## Finding the biaxial strain in its plane that gives MgCdH4O4 (single layer) a chosen electron affinity

The biaxial strain in its plane is adjusted until the electron affinity of MgCdH4O4 (single layer) lies within 0.01 eV of 1.66 eV. Each run uses PBEsol as implemented in VASP. Runs could be carried out at 0, +1, +2 and +4 % and at no other setting.

A first calculation is made at 0 %. It yields 1.58 eV. The first run was made at an extreme setting. Its result was too low. This left only the settings on one side as candidates. The next choice was +1 %, which gave 1.61 eV. A straight line through the last two runs reaches the target at about +2.7 %. The nearest available setting is +2 %, which gives 1.66 eV. The run at +2 % gives 1.66 eV, which meets the target. In total, three runs were needed.